Crystals of three elements: finding a match for a target effective hole mass

The question is which of 12 crystals of three elements reaches an effective hole mass of 1.98 mₑ, give or take 0.09 mₑ. Each candidate gets its own PBEsol calculation in GPAW. All structures had already been relaxed with LDA before these calculations.

The table below collects the minimum direct gap of the candidates, as found in earlier calculations.

```
candidate  structure  minimum direct gap (eV)
Sr2IBr3        P-6m2                      3.2
Zn4WO7         F-43m                      2.8
HfSiC2          P3m1                      1.3
NaGe3P3       Pmc2_1                      1.3
TiOF2         P4/mmm                      2.0
Zn3TeS2         P3m1                      0.3
CsGe3P3       Pmc2_1                      1.3
ScInN2          R-3m                      2.7
SiSe2O6       P2_1/c                      4.3
GeSnO3          Amm2                      2.9
WAs2O7        P2_1/c                      2.8
LiGe3P3       Pmc2_1                      1.0
```

Earlier results for crystals of three elements show that those with a larger minimum direct gap mostly have a larger effective hole mass. We can use that to guide the choice. Our first calculation is for HfSiC2, and it gives 0.79 mₑ. Too low. Next is WAs2O7, whose minimum direct gap is larger at 2.8 eV, and it gives 2.00 mₑ. So this is the crystal we were looking for.